Which of the crystals of space group Pm reaches a target bulk modulus

Using PET-OMat-S in UPET, we calculate the bulk modulus of 9 crystals of space group Pm one after another until one reaches 167.11 GPa within 8.00 GPa.

Earlier calculations provide the volume per atom for every candidate, as the following table shows.

| candidate | volume per atom (Å³) |
|---|---|
| Ta3CrCN3 | 10.398 |
| Ni3Pd3SiGe2 | 13.560 |
| CoNiRu6Si4 | 12.726 |
| ZrHfCN | 12.364 |
| Ni5Ir3Si6Ge2 | 13.574 |
| Ti2Al2Cu3Ag | 14.710 |
| Mg2Zn2Cd4Te5Se3 | 31.540 |
| Al3In3Co2Cu2 | 16.480 |
| Al2GaInSe2S4 | 25.436 |

For crystals of space group Pm, earlier results link a larger volume per atom to a lower bulk modulus in most cases, which directs the search. Starting with CoNiRu6Si4, we find a bulk modulus of 232.97 GPa. The value exceeds the target, and we choose Al3In3Co2Cu2, whose volume per atom is larger at 16.480 Å³. It gives 97.90 GPa. A linear estimate from the last two points suggests a volume per atom near 14.556 Å³. The closest remaining candidate is Ti2Al2Cu3Ag, at 14.710 Å³, giving 117.84 GPa. To bring the value up, we select Ni3Pd3SiGe2, whose volume per atom of 13.560 Å³ is smaller, and obtain 159.52 GPa. This meets the target: Ni3Pd3SiGe2 gives 159.52 GPa, and the search takes four runs.